Finding the biaxial strain in its plane at which GeSnS3 (single layer) reaches a chosen band gap

The aim is a band gap of 2.305 eV for GeSnS3 (single layer), within 0.008 eV, by changing the biaxial strain in its plane. Each setting was calculated with SCAN, using VASP. The crystal structures themselves had been relaxed beforehand with a different method, r2SCAN. Since the calculations can only be done at 0, +1, +2 and +3 %, the question really comes down to which of these settings gets closest.

A first run at 0 % gives 2.376 eV. Starting at an extreme setting has a useful consequence here: the value was too high, so every remaining candidate lies on the same side. The next run used +1 % and returned 2.361 eV. Still not there, although the change went the right way. The next setting is +2 %, further on, and it gives 2.308 eV. That is within the tolerance, so the search stops here.